The task is to find the share of Al replaced by In at which AlFeCo2 (Heusler) has a volume per atom of 12.8 Å³, within 0.1 Å³. I use MACE-MPA-0 calculations in MACE for it. Keep in mind that the setup allows 0, 33.3, 66.7 and 100 % and nothing else.

The first result, at 0 %, is 11.7 Å³.

A value below the target came from the very first run, which used an extreme setting. Only the settings on the opposite side are left, and 33.3 % is tried next, giving 12.2 Å³.

The linear estimate from the last two runs puts the target at about 73 %. At 66.7 %, the closest setting I can use, the value is 12.8 Å³.

This lies within the tolerance, so I stop the search.